**The lattice parameter c of TiReSe4 (P-6m2) as a function of the pressure**

Calculations with GPAW, using PBE+D3(BJ), are employed to determine the pressure at which the lattice parameter c of TiReSe4 (P-6m2) equals 11.989 Å to within 0.010 Å. Calculations are, however, available only at 0, 0.5, 1, 1.5 and 2 GPa, so the answer must be drawn from these settings alone.

The calculation at 0.5 GPa returns 12.091 Å. 1 GPa is the setting taken next. The reasoning is straightforward: the value is at present too high, and pressure usually shortens the lattice parameters. At 1 GPa the calculation gives 12.036 Å. On a linear estimate, the target should be met at approximately 1.43 GPa. The closest setting on offer is 1.5 GPa, and there the result is 11.986 Å. The target of 11.989 Å is thereby met to within the tolerance, and the search stops here.